In this example we search for a value of the pressure. At that value, the Poisson's ratio of CaSe (rock salt) should be 0.235, give or take 0.001. We use PBEsol in VASP for every run. Keep in mind that only a few settings are available. They are 0, 1, 2 and 4 GPa.

Let us start with 0 GPa. The result is 0.228.

A result that is too low at the outermost setting leaves only one direction open. The subsequent run therefore used 1 GPa, for which the value was 0.235.

That is what we wanted. The target of 0.235 is reached within the tolerance, and the search ends after two runs.